The question is which biaxial strain in the (110) plane brings the volume per atom of CuBiSeO (P4/nmm) to 16.71 Å³, within 0.03 Å³. It is answered with PBEsol in VASP. Values are available at -3, -2, -1 and 0 %. Other settings have no entries.

We start at −3 %. This gives 16.34 Å³.

Because stretching a crystal usually gives it more volume, a value that is too low calls for a move to −1 %. The run with −1 % gives 16.70 Å³. This matches the target of 16.71 Å³ within the tolerance. The search stops after two runs.